## Setting the mean nearest-neighbour distance of ScZnAlO4 (R3m) by biaxial strain in the (0001) plane

At which biaxial strain in the (0001) plane does the mean nearest-neighbour distance of ScZnAlO4 (R3m) reach 1.9195 Å, within 0.0007 Å? PBEsol calculations in the unnamed plane-wave code answer this. Only the settings -3, -2, -1 and 0 % can be computed.

The first run, at -2 %, gives 1.9151 Å. The value so far is too low. Since stretching a crystal usually moves its atoms apart, the next run uses -1 %, which gives 1.9197 Å. This matches the target within the tolerance. The search ends here, after two runs. Exactly 1.9195 Å would follow at about -1.04 %, by interpolation between the runs.